## Search for a target minimum optical phonon frequency among crystals of space group Pmm2

The minimum optical phonon frequency of 11 crystals of space group Pmm2 is calculated one candidate at a time, with Stillinger-Weber in LAMMPS 22 Jul 2025, until one comes within 1.00 cm⁻¹ of 41.25 cm⁻¹.

Values of bulk modulus from earlier calculations are available for all candidates and are given below.

```
candidate    bulk modulus (GPa)
Zn2Cd2TeSe3                59.8
Cd2Hg2SeS3                 61.4
ZnHgSeS                    69.5
ZnCdHg2Te4                 44.8
Cd3HgTe3S                  47.6
Zn6Te2SeS3                 88.1
Zn4Te2SeS                  81.1
Cd3HgTe2Se2                47.1
Zn4Te3Se                   63.7
Hg4Te3S                    47.3
Zn3CdTe3S                  65.9
```

For crystals of space group Pmm2, a higher bulk modulus has in earlier results usually been accompanied by a higher minimum optical phonon frequency. The next candidate was selected accordingly.

1. Starting with Zn4Te2SeS, the calculated value is 70.42 cm⁻¹.
2. Since the result is too high, Zn2Cd2TeSe3 is chosen next for its lower bulk modulus of 59.8 GPa. Its calculated value is 65.25 cm⁻¹.
3. This result is too high, so a crystal with a lower bulk modulus is taken next: ZnCdHg2Te4, with 44.8 GPa. It gives 41.13 cm⁻¹.

Its value lies within the tolerance, and it is thus the crystal sought.